PtSnS4 (P2/m): setting the minimum direct gap by biaxial strain in the (001) plane

For PtSnS4 (P2/m), we search for the biaxial strain in the (001) plane that gives a minimum direct gap of 0.93 eV, with a tolerance of 0.01 eV. The calculations use LDA in GPAW. The geometries come from an earlier relaxation with PBE+D3(BJ). The settings we are able to run are -2.25, -1.5, -0.75 and 0 %, and no others.

The first setting is 0 %, which gives 0.97 eV. The first run used the setting at one end of the range, and its result was already too high. That leaves only the settings on one side, so the next run uses -1.5 %, which gives 0.89 eV.

From the last two runs, a linear estimate puts the target at roughly -0.75 %. We run at -0.75 %, as close as we can get, and obtain 0.93 eV. The result lies within the tolerance, which completes the search.

The table below lists every run described above, in the order in which it was made.

```
strain (%)  minimum direct gap (eV)
0                              0.97
-1.5                           0.89
-0.75                          0.93
```